## Finding the biaxial strain in the (11-20) plane that sets the volume per atom of CdO (wurtzite)

The task is to find the biaxial strain in the (11-20) plane at which CdO (wurtzite) has a volume per atom of 17.06 Å³, within 0.02 Å³. Each trial is a PBE calculation in GPAW. Runs are available at 0, +1, +2 and +3 % only, so the answer must be sought among these settings.

We begin at 0 % and obtain 16.83 Å³. It is known that stretching a crystal usually gives it more volume. With the present result too low, that points us towards +1 %, and the calculation there gives 16.94 Å³. Drawing a straight line through the two most recent results, we expect the target near +2.1 %. We therefore run at +2 %, the closest setting to hand, and obtain 17.06 Å³. That result is close enough to the target of 17.06 Å³, and the search ends after three runs.